### Screening crystals that contain carbon for a target effective electron mass

This entry follows a search through 8 crystals that contain carbon for an effective electron mass of 0.53 mₑ, within 0.01 mₑ. Each candidate is calculated in turn with r2SCAN, using VASP.

Earlier calculations have already provided the band gap for all candidates. They are:

```
candidate	structure	band gap (eV)
Si14GeC	P-4m2	0.30
BiCN2F	Cmcm	1.79
CsCdHCO3	P-6m2	1.19
Ca3MgC4N8	R-3m	4.00
ZrSi2C3	P3m1	0.33
Ag2CO3	C2/m	0.74
LuScC3N6	Cm	2.31
Al4C3	R-3m	1.69
```

In earlier results for crystals that contain carbon, the ones with a larger band gap have mostly had a larger effective electron mass too. We use this to pick the next candidate.

The search begins with Si14GeC, at 0.31 mₑ.

The result is below the target, so the next candidate should have a larger band gap. Al4C3, with 1.69 eV, comes out at 0.35 mₑ.

Since that is too low, we pick LuScC3N6, whose band gap is larger at 2.31 eV. Its result is 0.94 mₑ.

A straight line through the last two results puts the target at a band gap of about 1.88 eV. Of the crystals left, BiCN2F comes nearest (1.79 eV) and gives 0.53 mₑ.

That matches the target of 0.53 mₑ, so the search ends here.